# Crystals with the zinc-blende structure with a given minimum direct gap

The minimum direct gap of 10 crystals with the zinc-blende structure is calculated one by one with HSE06@PBE in GPAW 26.7.0 until one comes to 4.34 eV within 0.20 eV. Structures used here come from an earlier relaxation with LDA.

For every candidate the mean atomic mass is available beforehand:

```
candidate,mean atomic mass (u)
AlP,29.0
ZnO,40.7
ZnS,48.7
CdSe,95.7
MgO,20.2
AlSb,74.4
InP,72.9
BAs,42.9
CdTe,120.0
AlN,20.5
```

Earlier results for crystals with the zinc-blende structure show that those with a higher mean atomic mass mostly have a smaller minimum direct gap. This trend guides the choice of candidates, and it applies only to crystals with the zinc-blende structure.

First candidate: CdTe, giving 1.56 eV. Too low: the search moves to a lower mean atomic mass, choosing InP (72.9 u). The result is 1.48 eV. Contrary to the rule of thumb, InP moves the result away from the target, which shows that the mean atomic mass is not the only factor. The search continues. The next candidate, MgO, has a lower mean atomic mass of 20.2 u and gives 5.41 eV. Linear estimate: a mean atomic mass of about 34.5 u. The nearest remaining candidate, AlP (29.0 u), gives 4.29 eV. With this result the crystal meets the target of 4.34 eV, after four runs in all.